Target: mean nearest-neighbour distance of BiSbTe3 (single layer) at 2.8146 Å ± 0.0060 Å. Variable: share of Te replaced by Se. Method PBE, program GPAW. Runs are available only at 0, 16.7, 66.7, 83.3 and 100 %.

The first calculation, at 83.3 %, gives 2.8325 Å.

High by more than the tolerance. Second point at 66.7 %: 2.8859 Å.

Further from the target after the last step. Other side, at 100 %, gives 2.8163 Å.

This is within the tolerance around the target of 2.8146 Å, so the search ends here after three runs.